The aim is to determine the pressure at which the density of MnCdO2 (R-3m) reaches 7.27 g/cm³ to within 0.03 g/cm³. The question is addressed through calculations with PBE in CP2K. Runs were possible at 0, 5, 10 and 15 GPa only, and the discussion below is confined to these settings.

Beginning at 0 GPa, the first run returns 6.65 g/cm³. At 5 GPa, the calculation gives 6.88 g/cm³. This setting was selected because the preceding value was too low and because pressure raises the density. Drawing a straight line through the two most recent results, the target would be met at approximately 13.5 GPa. The calculation is therefore made at 15 GPa, the nearest available setting, and gives 7.27 g/cm³. This lies within the tolerance, and the search therefore ends after three runs.